### Which of the crystals of space group C2/c that contain oxygen has the volume per atom we want?

Our task is to find, among 14 crystals of space group C2/c that contain oxygen, a crystal whose volume per atom is 10.1 Å³, within 0.2 Å³. We use PBE in SIESTA and calculate one candidate after another.

Here is the mean atomic mass of each candidate, which is already known:

```
candidate	mean atomic mass (u)
ScInSi2O7	29.8
Al2O3	20.4
Zr3HfO8	48.3
Y2ZrO5	43.6
NaVO3	24.4
NaAlSi2O6	20.2
Li2ZrO3	25.5
Li2HfO3	40.1
TaAsO5	48.0
Li2TiO3	18.3
NaScSi2O6	22.0
YNbO4	41.0
VAg3O4	54.8
Li2CO3	12.3
```

Earlier results tell us something useful about crystals of space group C2/c that contain oxygen: when the mean atomic mass is higher, the volume per atom is mostly larger as well. This guides which candidate we pick.

We start with VAg3O4. Its volume per atom comes out as 15.0 Å³. To bring the value down, we go to a crystal with a lower mean atomic mass: Al2O3, at 20.4 u. This gives 11.9 Å³. The value is above the target. We move to a lower mean atomic mass and pick Li2CO3, with 12.3 u, which gives 10.1 Å³. So this is the crystal we were looking for, and the search stops here after three runs.